In this example we search among 11 crystals of 5 elements. The goal is a volume per atom of 29.384 Å³, within 0.700 Å³. We run r2SCAN calculations in VASP, one candidate after another.

Here are the candidates with their mean atomic mass. These values are known in advance.

```
candidate               mean atomic mass (u)
Zn2SnPbSb2As2 (P1)                    106.25
HfIn4Si2GeO14 (Cm)                     45.03
Al2Ga2Sb2AsP (Pm)                      67.85
BaSrZrSnO6 (I-4)                       53.09
Ba2Ca2Cu3HgO8 (P4/mmm)                 54.63
SrCaZrSnO6 (F-43m)                     43.36
LuYTaNbO8 (P2)                         55.48
CdAg2SnTe2Se2 (Fmm2)                  107.50
CaNbFePbO6 (F-43m)                     49.20
SrLiZrNbO6 (F-43m)                     37.47
ZrHfTi2Nb2N6 (C2)                      52.94
```

We can use earlier results for crystals of 5 elements. In these, a higher mean atomic mass usually comes with a larger volume per atom. So the mean atomic mass helps us choose. Let us begin with HfIn4Si2GeO14. Its volume per atom is 12.983 Å³. The target is higher than this. We move to a crystal with a higher mean atomic mass. That is CdAg2SnTe2Se2, at 107.50 u. The result is 30.888 Å³. A linear estimate from the last two results places the target near a mean atomic mass of 102.25 u. The closest remaining candidate is Zn2SnPbSb2As2, at 106.25 u, giving 29.074 Å³. Here we have found the crystal we were looking for. No more candidates need checking.